Goal: an elastic constant C12 of 172.77 GPa (tolerance 5.00 GPa) among 9 crystals with the antifluorite structure. Method: PBEsol in VASP 6.6.1, one candidate per run. Earlier calculations provide the formation energy for all candidates. I list them here.

| candidate | formation energy (eV/atom) |
|---|---|
| Hg2Ge | 0.16 |
| Rb2Te | −0.99 |
| Al2Pd | −0.61 |
| Rb2S | −1.03 |
| Ir2Sb | 0.19 |
| K2Te | −1.00 |
| Rb2Se | −1.06 |
| Rh2Bi | 0.17 |
| Co2P | −0.66 |

Earlier results for crystals with the antifluorite structure link the two properties: a higher formation energy mostly means a higher elastic constant C12. I pick the candidate accordingly. I started with Rb2Se and obtained 9.78 GPa. Since the value falls short of the target, I took Ir2Sb, whose formation energy is higher at 0.19 eV/atom. The result was 169.77 GPa. That matches the target of 172.77 GPa within the tolerance, so this is the crystal I was after.